This search covers 9 crystals of space group R-3c. The target is a density of 6.248 g/cm³, within 0.080 g/cm³. We run MACE-MPA-0 in MACE for one candidate at a time.

The mean atomic mass of each candidate is already known. It is listed below.

```json
[
  {"candidate": "NiCO3", "mean atomic mass (u)": 23.74},
  {"candidate": "ZrHgS3", "mean atomic mass (u)": 77.60},
  {"candidate": "LaVO3", "mean atomic mass (u)": 47.57},
  {"candidate": "Zn3CuSbO6", "mean atomic mass (u)": 43.40},
  {"candidate": "GdAl7Au3", "mean atomic mass (u)": 85.18},
  {"candidate": "Lu2S3", "mean atomic mass (u)": 89.22},
  {"candidate": "Al5Ni", "mean atomic mass (u)": 32.27},
  {"candidate": "GaBO3", "mean atomic mass (u)": 25.71},
  {"candidate": "Ni2O3", "mean atomic mass (u)": 33.08}
]
```

For crystals of space group R-3c, earlier results show that a higher mean atomic mass mostly goes with a higher density. We use this to pick the next candidate.

We start with Ni2O3. Its density comes out as 5.938 g/cm³.

This is too low. So we pick a crystal with a higher mean atomic mass: Zn3CuSbO6, with 43.40 u. It gives 5.746 g/cm³.

The result for Zn3CuSbO6 moved away from the target. This goes against the rule of thumb. So the mean atomic mass is not all that counts. We continue the search. Since the result was too low, the next candidate was chosen with a higher mean atomic mass. This was LaVO3 (47.57 u), which gave 6.317 g/cm³.

So this crystal is the one we wanted. We stop.